Which biaxial strain in the (001) plane gives ZnSe (zinc blende) a strain normal to the plane of 1.11 %? The tolerance is 0.10 %. Runs with PBE in VASP 6.6.1 settle this. Runs are available only at the following settings: -1, -0.5, +0.5 and +1 %.

At −0.5 % the result is 0.57 %.

The value so far is too low. It is known that a crystal that is stretched in a plane usually gets thinner across it. The next setting is chosen on the side this points to. That setting is −1 %. It gives 1.13 %. The tolerance is met. The search is complete after two runs.